# Finding the biaxial strain in the (001) plane that gives VCr4CuS8 (F-43m) a target in-plane stress

I wanted to find the biaxial strain in the (001) plane at which the in-plane stress of VCr4CuS8 (F-43m) reaches −3.33 GPa, within 0.30 GPa, using MACE-MPA-0 calculations in MACE. Only the settings -3, -1.5, +1.5 and +3 % are open to me for calculations.

Starting point: +3 %, result 3.22 GPa. At this point the result is too high. I know that more stretching needs more tensile stress, so the next setting to try is −1.5 %. It gave −1.62 GPa. A straight line through the last two runs reaches the target at about −3.1 %. The nearest available setting is −3 %, which gave −3.42 GPa. The result lies within the tolerance of the target, so no further runs are needed.